The aim is to find, among 12 crystals of three elements, a crystal with a minimum direct gap of 3.65 eV, allowing 0.09 eV. Calculations with PBE in CP2K are done for one candidate after another. The crystal structures entering these calculations had been relaxed with PBEsol in a prior step. For every candidate, the mean atomic mass is known in advance and is given in the following table.

| candidate | structure | mean atomic mass (u) |
|---|---|---|
| BaHCl | P4/nmm | 58 |
| ZrSiO4 | P-42_1m | 31 |
| ZnCd2S3 | C2 | 64 |
| Hf2GeO6 | P-3m1 | 58 |
| Al2B3N5 | R3m | 16 |
| Si4GeC5 | P3m1 | 25 |
| Al2InN3 | P-3m1 | 35 |
| TiSi3O8 | C2 | 22 |
| Sc3GaN4 | C2/m | 33 |
| AgBiO2 | R-3m | 87 |
| NaReO4 | I4_1/a | 46 |
| ZnPtF6 | R-3 | 47 |

Within crystals of three elements, earlier results link a higher mean atomic mass to a smaller minimum direct gap in most cases, which offers a guide for the search.

We begin with Hf2GeO6, for which the calculation gives 2.39 eV. Being below the target, this result leads us to ZrSiO4, which has a lower mean atomic mass of 31 u. The calculation returns 2.69 eV. That falls short of the target, which points to a lower mean atomic mass. The next candidate is Al2B3N5 (16 u), and it yields 3.68 eV. This crystal is therefore the one being looked for, and the search stops.